Candidates from a set of 16 crystals of four elements are calculated in turn, with r2SCAN+D4 in VASP, until one has a minimum direct gap within 0.300 eV of 8.379 eV. Prior to the calculations, each structure was relaxed using PBE.

For all candidates, the mean atomic mass is known in advance. The values are as follows.

```
candidate    structure  mean atomic mass (u)
SiSbAsO7          P6_3                  33.7
GaInBi2O6        P-6m2                  69.8
AlIn7As6P2          Pm                  83.9
Na2Li2TeSe3       P3m1                  53.0
CuAgHgI4          P222                 125.7
CaLiAlF6         P-31c                  20.9
Zn5Te2SeS2       I-4m2                  72.5
Mg2CdAsP          P3m1                  53.4
Cd5Te2SeS2       I-4m2                  96.0
Ca2ZnCdO4       P4/mmm                  40.2
Al2GaInO6        P-6m2                  33.5
Lu3CuTe2S3       P-62m                 104.4
LiMgAlF6         P-31c                  19.1
Na2Li2Se3O        P3m1                  39.1
KLi2AuO2          Imm2                  47.0
BaMgC2O6          R-3c                  28.2
```

Previous results for crystals of four elements relate the two properties. Those with a higher mean atomic mass mostly have a smaller minimum direct gap, and this directs the choice.

The calculation for CuAgHgI4, the first candidate, yields 0.807 eV.

Since the value is too low, the search moves to a lower mean atomic mass. SiSbAsO7, with 33.7 u, gives 2.668 eV.

To raise the value, a candidate with a lower mean atomic mass is taken: LiMgAlF6, at 19.1 u. The result is 8.537 eV.

The calculation for LiMgAlF6 gives 8.537 eV, which meets the target.